Task for InP (zinc blende): tune the biaxial strain in the (111) plane until the strain normal to the plane hits -0.6 %, within 0.1 %. All runs use PBEsol in VASP. The only settings we can calculate are -1.5, -0.75, +0.75 and +1.5 %.

Starting point -1.5 %. Result: 0.9 %. The value so far is too high. Since a crystal that is stretched in a plane usually gets thinner across it, the next run moves to -0.75 %, which gives 0.5 %. We fit a straight line to the last two runs, which hits the target near +1.31 %. The run at +1.5 %, closest to that, gives -0.9 %. From the last two runs a straight line gives roughly +1.02 %. We take +0.75 % as the nearest setting. Result: -0.4 %. No setting meets the target. The neighbouring settings +0.75 % and +1.5 % bracket -0.6 %, yet both miss the tolerance. +0.75 % comes closest at -0.4 %, and linear interpolation puts the target near +1.05 %.